The task is to find the pressure at which the lattice parameter a of Co4Ni5Cu3 (Pmm2) reaches 3.50 Å, within 0.01 Å. We answer it with EAM calculations in LAMMPS. Calculations are available only at 0, 5, 10, 15 and 20 GPa, so the answer has to be chosen from among these settings.

The search opens with a run at 15 GPa, which gives 3.47 Å.

We know that pressure usually shortens the lattice parameters. With the value so far too low, this tells us to continue with 10 GPa, and that run yields 3.49 Å.

This meets the target of 3.50 Å within the tolerance, which ends the search.